Search among crystals of space group P6_3mc for a given effective hole mass

Which of 14 crystals of space group P6_3mc has an effective hole mass of 0.14 mₑ, within 0.01 mₑ? Candidates are calculated one at a time with LDA in CP2K.

The band gap of every candidate is known from earlier calculations and is listed below.

| candidate | band gap (eV) |
|---|---|
| Al2TeSe | 0.78 |
| GaInSeS | 0.74 |
| GaSe | 0.76 |
| HgPbTe2 | 0.40 |
| CaAlAsO | 2.09 |
| CaGaAsO | 1.64 |
| YAlCO | 1.32 |
| CaInAsO | 0.77 |
| ZnHgS2 | 0.32 |
| ZnS | 2.09 |
| MgCd2S3 | 1.40 |
| CsSnAs | 0.38 |
| GaInS2 | 0.89 |
| ZnSe | 1.24 |

The choice is guided by earlier results for crystals of space group P6_3mc: a larger band gap there mostly comes with a larger effective hole mass. The first candidate is CaGaAsO, with an effective hole mass of 0.21 mₑ. Next, with a smaller band gap: MgCd2S3 (1.40 eV), giving 0.39 mₑ. Against the rule of thumb, MgCd2S3 moved the result away from the target. Band gap alone does not decide, and the search goes on. Since the value is too high, the next candidate is ZnHgS2, whose band gap is smaller (0.32 eV). Result: 0.14 mₑ. With this crystal the target 0.14 mₑ is met, and the search ends after three runs.